### Screening crystals that contain barium by formation energy

The task is to find, among 12 crystals that contain barium, one with a formation energy of −2.1648 eV/atom within 0.1000 eV/atom. Candidates are calculated one after another using r2SCAN+D3(BJ) in the unnamed code.

From previous calculations we already know the volume per atom of each candidate. These values are collected in the following table.

| candidate | volume per atom (Å³) |
|---|---|
| BaCaZr2O6 (Imm2) | 13.9 |
| BaCaW2S8 (I-4) | 26.0 |
| BaTiS4 (C2/c) | 27.4 |
| Ba2LaSbO6 (Fm-3m) | 16.1 |
| BaSrZrPdO6 (F-43m) | 13.3 |
| Ba2TaAlO6 (Fm-3m) | 12.6 |
| Ba3SrO8 (Immm) | 15.8 |
| BaZnSO (Cmcm) | 19.2 |
| Ba2SrCaNb2O9 (P-3m1) | 15.1 |
| BaSrHf2O6 (Cmmm) | 14.1 |
| BaSnSeO2 (P4/mmm) | 19.0 |
| Ba6GaN5 (P6_3/mcm) | 24.5 |

In earlier results for crystals that contain barium, crystals with a larger volume per atom have usually had a higher formation energy. The search makes use of this trend.

The first candidate is BaTiS4, whose formation energy comes out at −1.6027 eV/atom. Since the value is too high, we try Ba6GaN5, whose volume per atom is smaller at 24.5 Å³. The result is −0.6719 eV/atom. The result for Ba6GaN5 moved away from the target, against the rule of thumb, so the volume per atom is not all that matters. The search continues. To bring the value down, we pick a crystal with a smaller volume per atom: Ba3SrO8, at 15.8 Å³. This gives −2.1314 eV/atom. As this falls within the tolerance, the search ends with this crystal, after three runs in total.